The aim of this series is to determine at which pressure the Fermi velocity of Mo (bcc) reaches 8.096 ×10⁵ m/s, within 0.010 ×10⁵ m/s. Calculations with PBEsol in Quantum ESPRESSO are used to answer this. The runs are restricted to 0, 2.5, 5 and 7.5 GPa, and no other settings are available.

The initial run was made at 0 GPa and produced 7.998 ×10⁵ m/s. The starting setting was the most extreme one available. Its value fell short of the target. Settings on the far side do not exist, so the search moved the other way. With 5 GPa, the value is 8.130 ×10⁵ m/s.

The target is bracketed by the runs at 0 GPa and 5 GPa. An intermediate setting, 2.5 GPa, gives 8.066 ×10⁵ m/s. The available settings do not permit a result within the tolerance. The results for 2.5 GPa and 5 GPa, which are adjacent, bracket the target of 8.096 ×10⁵ m/s without either falling inside the tolerance. The setting 2.5 GPa comes nearest, with 8.066 ×10⁵ m/s, and linear interpolation gives an estimate of about 3.7 GPa for the target.